Which of these 9 crystals that contain antimony has a mean nearest-neighbour distance of 2.9276 Å, to within 0.0200 Å? We work through them one at a time with PBE+D3 in CP2K 2026.2.

We have the mean atomic mass for all candidates in hand. Here it is.

| candidate | mean atomic mass (u) |
|---|---|
| Al3GaSb2As2 (Pm) | 68.0 |
| Ga2In2Sb3P (R3m) | 95.7 |
| Ga4SbAs2P (Cm) | 72.7 |
| Bi3SbTe3Se2S (Cm) | 132.2 |
| BiSbSe2Br2 (P2_1/m) | 108.1 |
| Al2In4Sb3P3 (P3m1) | 81.0 |
| In4B4Sb5As3 (Pmm2) | 83.5 |
| SrSbP (P4/nmm) | 80.1 |
| Cd4B3SbO10 (Cm) | 42.4 |

Earlier results tell us that for crystals that contain antimony, the mean nearest-neighbour distance is mostly larger when the mean atomic mass is higher. That guides the choice here.

1. The first candidate is Ga2In2Sb3P. Its mean nearest-neighbour distance comes out as 2.6566 Å.
2. Below target, so we go to BiSbSe2Br2, whose mean atomic mass is higher at 108.1 u. Result: 2.8234 Å.
3. Too low. The next candidate is Bi3SbTe3Se2S, with a higher mean atomic mass of 132.2 u, and it gives 2.9237 Å.

The result lies within the tolerance, so this crystal is the one we wanted.